The aim is to find the pressure that brings the band gap of PHF2 (P2_12_12_1) to 2.49 eV, with a tolerance of 0.04 eV. Runs were done with LDA in Quantum ESPRESSO. Prior to these calculations, the geometries were relaxed using another method, r2SCAN+D3(BJ). Apart from 0, 1.5, 3 and 6 GPa, no settings are accessible to the runs.

The first run, at 3 GPa, gives 2.41 eV.

As the result is too low and the direction is not yet clear from one point, 6 GPa was tried as well. This gives 2.13 eV.

The linear estimate based on the last two points is about 2.1 GPa. Since 1.5 GPa is the nearest setting that can be used, it was run next and yields 2.60 eV.

The closest result is 2.41 eV, obtained with 3 GPa, and it is still outside the tolerance. The target of 2.49 eV lies between the results for 1.5 GPa and 3 GPa, which are neighbouring settings, so no further setting can be tried. Linear interpolation gives about 2.4 GPa as the point where the target would be reached.

Each of the runs discussed above is collected in the table that follows, ordered as they were run.

```
pressure (GPa)	band gap (eV)
3	2.41
6	2.13
1.5	2.60
```